Problem: at which biaxial strain in the (10-10) plane does the maximum zone-centre phonon frequency without LO shift of SiGe (P-6m2) reach 508 cm⁻¹, within 1 cm⁻¹? Calculations with Tersoff in LAMMPS answer this. The set of settings for which results can be obtained is limited to -1.5, -1, -0.5 and 0 %.

A first calculation at 0 % returns 502 cm⁻¹. The first run, made at the end of the available range, gave too low a value. This leaves the settings on one side only. Of these, −1 % is next, and it yields 515 cm⁻¹. The linear estimate from the last two runs is about −0.46 %. The next run is at the nearest setting, −0.5 %, and gives 509 cm⁻¹. The result lies within the tolerance, and the search stops here, after three runs.

The runs described above are listed below in the order in which they were made.

| strain (%) | max. phonon at Γ, no LO shift (cm⁻¹) |
|---|---|
| 0 | 502 |
| −1 | 515 |
| −0.5 | 509 |